Which of the crystals that contain oxygen comes closest to the wanted minimum direct gap

Among 11 crystals that contain oxygen, one is sought whose minimum direct gap equals 2.917 eV to within 0.200 eV. Candidates are calculated one by one with GLLB-SC in GPAW. The structures used here are those obtained by relaxation with PBEsol.

The mean atomic mass of each candidate is already known and is listed below.

| candidate | structure | mean atomic mass (u) |
|---|---|---|
| ScGaO3 | R-3 | 32.5 |
| WMoO6 | P4mm | 47.0 |
| TiSi2GeN4O2 | P1 | 26.5 |
| CdSnO3 | Pnma | 55.8 |
| NaNO2 | Imm2 | 17.2 |
| AlCuO2 | R-3m | 30.6 |
| SiGe3O8 | C2/m | 31.2 |
| NaRhO2 | R-3m | 39.5 |
| Zn3P2O8 | P2_1/c | 29.7 |
| TiSiO4 | F-43m | 23.3 |
| MgCdC2O6 | R-3 | 25.7 |

For crystals that contain oxygen, earlier results indicate that the minimum direct gap is mostly smaller where the mean atomic mass is higher. This serves as a guide. Starting with SiGe3O8, the result is 4.378 eV. A value above the target calls for a higher mean atomic mass. The choice is ScGaO3, whose mean atomic mass is 32.5 u, and its result is 7.463 eV. The value for ScGaO3 went against the rule of thumb, away from the target. This shows that the mean atomic mass does not account for everything. The search carries on. To bring the value down, a candidate with a higher mean atomic mass is taken: WMoO6, at 47.0 u. The result is 1.546 eV. A straight line through the last two results puts the target at a mean atomic mass of about 43.6 u. Of the remaining candidates, NaRhO2 is nearest, with 39.5 u. It gives 2.809 eV. The search is complete. This crystal is the one that was looked for.